Our target is a minimum optical phonon frequency of 62.09 cm⁻¹ for ZrHfTe2S2 (single layer), within 0.30 cm⁻¹. We vary the strain along the line at right angles to a shortest lattice vector under uniaxial stress and calculate each setting with PBEsol in GPAW 26.7.0. We restrict the search to 0, +0.5, +1 and +1.5 %, since these are the only settings at which a run is possible.

Our first setting is 0 %. It gives 63.00 cm⁻¹.

Our first choice is the setting at one end of the range, and the result is too high. Only one side is left to search. We continue with +0.5 %, which gives 62.18 cm⁻¹.

This result meets the target within the tolerance, and the search ends.